Using PBEsol in SIESTA, we search for the biaxial strain in the (10-10) plane at which the mean nearest-neighbour distance of MgHgSe2 (R3m) equals 2.623 Å within 0.002 Å. Keep in mind that runs exist for -2, -1, 0, +1 and +2 % only.

The first run, at -2 %, gives 2.599 Å. At this point the result is too low, and stretching a crystal usually moves its atoms apart. The search therefore continues with 0 %, which yields 2.618 Å. That moved toward the target, but not far enough. The next run is further on, at +1 %, and gives 2.624 Å. This is within the tolerance, so the search ends here. By interpolation, the setting for exactly 2.623 Å is about +0.83 %.